The task is to find a crystal with an elastic constant C11 of 413.1 GPa, within 10.0 GPa, among 11 crystals that contain nitrogen. Calculations run one by one with PET-OMAD-S in UPET.

Known formation energies from earlier calculations, listed by candidate:

| candidate | structure | formation energy (eV/atom) |
|---|---|---|
| Sc3GaIn3N7 | R3m | −0.83 |
| Ti3MoN4 | P-6m2 | −1.50 |
| Li4BN2Cl | P4/mmm | −0.90 |
| HgSnAsN | P3m1 | 0.44 |
| Al3In3PN5 | P3m1 | −0.54 |
| Ge3N4 | Fd-3m | −0.15 |
| Zr2RuN3 | P-3m1 | −1.23 |
| ZrTiMoN3 | I4mm | −1.37 |
| Ti2Nb2CN3 | P4mm | −1.41 |
| TiSi5N8 | F-43m | −1.14 |
| Al6PN5 | P3m1 | −1.19 |

For crystals that contain nitrogen, earlier results link formation energy and elastic constant C11. A higher formation energy mostly means a lower elastic constant C11. The next candidate is chosen on that basis.

Ge3N4 is calculated first. It gives 358.6 GPa.

Too low. So the next pick has a lower formation energy. Sc3GaIn3N7, with −0.83 eV/atom, gives 351.7 GPa.

The rule of thumb fails for Sc3GaIn3N7. Other factors besides the formation energy matter. The search continues. A lower formation energy should bring the value up, so TiSi5N8 is chosen, with −1.14 eV/atom. Its result is 406.6 GPa.

This is the crystal that was looked for. The search ends here.